# Screening of crystals of space group I4/mmm that contain oxygen by band gap

The search covers 9 crystals of space group I4/mmm that contain oxygen and seeks a band gap of 2.676 eV, within 0.200 eV. The band gap of each candidate is calculated separately with HSE06@PBE in GPAW. The crystal structures used in these calculations had previously been relaxed with PBEsol.

The table below lists each candidate together with its mean atomic mass, which is known beforehand.

```
candidate      mean atomic mass (u)
K2Na2Br2O                        43
Ba4Bi2O                         140
Li3SbO4                          26
Li4I2O                           43
SrO2                             40
Ba4Sb2O                         116
BaO2                             56
CaO2                             24
Ba4HfSnPb2O12                    73
```

For crystals of space group I4/mmm that contain oxygen, earlier results indicate that the mean atomic mass and the band gap mostly move in opposite directions: a higher mean atomic mass tends to accompany a smaller value of band gap. The choice of candidates follows this.

The calculation for Ba4HfSnPb2O12, taken first, yields 1.554 eV. The result lies below the target. The search therefore moves to K2Na2Br2O, whose mean atomic mass is lower at 43 u, and obtains 2.680 eV. This is the crystal that was looked for, and the search ends.